The task is to find the biaxial strain in the (11-20) plane at which the effective hole mass of Si6SnC7 (R3m) reaches 1.32 mₑ, to within 0.04 mₑ. Calculations with GFN1-xTB in tblite 0.8.0 are used to answer it. Structural relaxation was carried out separately, with PBE, prior to these calculations. For this study, calculations are possible at -2, -1, 0, +1 and +2 % and at no other setting.

Starting at 0 %, the value obtained is 1.68 mₑ. That is too high. To establish the direction, a second run at +2 % was made, giving 1.23 mₑ.

The results at 0 % and +2 % straddle the target. A run at +1 %, in between, gives 1.34 mₑ. That lies within tolerance, and no further runs are needed. For exactly 1.32 mₑ, interpolation between the runs gives a setting of about +1.18 %.